The question is at which share of Si replaced by Bi the lattice parameter c of Si4GeSn3 (P2) reaches 5.9698 Å, within 0.0200 Å. Calculations with r2SCAN in the unnamed plane-wave code answer it. Runs are possible only at the following settings: 0, 6.25, 12.5 and 25 %.

The search starts at 0 %. The result is 5.8784 Å.
Step one took the extreme setting. The value came out too low. This leaves settings on a single side. 6.25 % is chosen next. The result is 5.9613 Å.
This lies within the tolerance. The search ends after two runs.